**Adjustment of strain along [11-20] under uniaxial stress to reach a specified transverse strain for Li2F (CdI2 type)**

This search addresses the strain along [11-20] under uniaxial stress at which Li2F (CdI2 type) attains a transverse strain of -0.23 % (tolerance 0.03 %), using CP2K at the PBE level. Only the settings -1.6, -0.8, +0.8 and +1.6 % were accessible to the calculations.

The search is started at -1.6 %, where 0.26 % is obtained.

The current value was too high. Given that a crystal that is stretched in one direction usually shrinks across it, a run at -0.8 % was carried out, and 0.12 % was found.

The change was in the correct direction yet insufficient. A run further along, at +1.6 %, yields -0.24 %.

The target of -0.23 % is thus met within the tolerance, and no further runs were required.

An interpolated setting of about +1.533 % is obtained for a value of exactly -0.23 %.